A search of films that contain arsenic for a target surface energy

This section shows how to search a set of 14 films that contain arsenic for a surface energy of 1.157 J/m², within 0.040 J/m². The surface energy of each candidate is calculated in turn with PET-OMAD-S+D3(BJ) in UPET 0.3.1. Earlier calculations have already given the mean nearest-neighbour distance of every candidate. These values are collected in the following table.

\begin{tabular}{lrrr}
\hline
candidate & crystal structure & film & mean nearest-neighbour distance (Å) \\
\hline
AlGaInAs3(010) & Imm2 & 8.2 Å & 2.47 \\
Al4SbAsP2(010) & Cm & 8.1 Å & 2.38 \\
Ga5AsP4(11-20) & R3m & 5.8 Å & 2.33 \\
Al3In2As5(100) & Imm2 & 8.3 Å & 2.47 \\
Al3In2As4P(010) & Imm2 & 4.1 Å & 2.42 \\
Al2Ga4Sb3As3(010) & Cm & 18.8 Å & 2.48 \\
ZnSnAs2(110) & I-42d & 6.2 Å & 2.47 \\
B3SbAs2(11-20) & P3m1 & 7.0 Å & 2.05 \\
GaAlAs2(11-20) & R3m & 6.0 Å & 2.43 \\
Al2GaAs3(11-20) & P3m1 & 6.0 Å & 2.43 \\
Ga2InAs2P(11-20) & P3m1 & 8.1 Å & 2.41 \\
In2AsP(11-20) & R3m & 8.5 Å & 2.55 \\
Al2AsP(11-20) & R3m & 5.9 Å & 2.36 \\
BAs(110) & zinc blende & 15.3 Å & 2.04 \\
\hline
\end{tabular}

It helps to know a trend seen in earlier results for films that contain arsenic: a larger mean nearest-neighbour distance usually comes with a lower surface energy. We rely on this trend when picking candidates.

For the first run we choose Ga2InAs2P(11-20), and obtain 0.852 J/m². The result lies below the target. We therefore turn to Ga5AsP4(11-20), which has a smaller mean nearest-neighbour distance of 2.33 Å, and obtain 1.143 J/m². This is the crystal we were looking for, and the search ends here after two runs.